## Finding a crystal with a wanted minimum direct gap among crystals of four elements

Here we look for a crystal with a minimum direct gap of 1.268 eV, within 0.100 eV, among 11 crystals of four elements. One candidate at a time is calculated with MS2 using GPAW 26.7.0. Before these calculations, the crystal structures had been relaxed with r2SCAN.

As a starting point, the known mean atomic mass of every candidate is listed in the table below.

\begin{tabular}{lrr}
\hline
candidate & structure & mean atomic mass (u) \\
\hline
Al3GaIn2Sb6 & P3m1 & 92.57 \\
GaB2PN2 & P3m1 & 25.06 \\
AlInCu2O4 & C2/m & 41.61 \\
NaCNO & R3m & 16.25 \\
Na2SrGeS4 & I-42m & 41.81 \\
Ba2TiSnO6 & P4/mmm & 53.72 \\
AlB2SbP2 & P3m1 & 38.72 \\
Sc2AlBN4 & Pm & 22.97 \\
GaCdS2Cl & P2/m & 56.34 \\
AlCdS2Cl & P2/m & 47.79 \\
Sc2GaInO6 & R3 & 37.04 \\
\hline
\end{tabular}

Earlier results for crystals of four elements show that those with a higher mean atomic mass mostly have a smaller minimum direct gap. We can use this to guide the choice.

We begin with Sc2AlBN4. Its calculated minimum direct gap is 2.433 eV. Because the result is too high, we choose AlInCu2O4, whose mean atomic mass of 41.61 u is higher. Its result is 1.150 eV. Using a straight line through the two latest results, the estimate is a mean atomic mass of about 39.90 u. Of the candidates left, AlB2SbP2 (38.72 u) is closest, and its result is 1.204 eV. This is the crystal we were looking for, so the search is finished.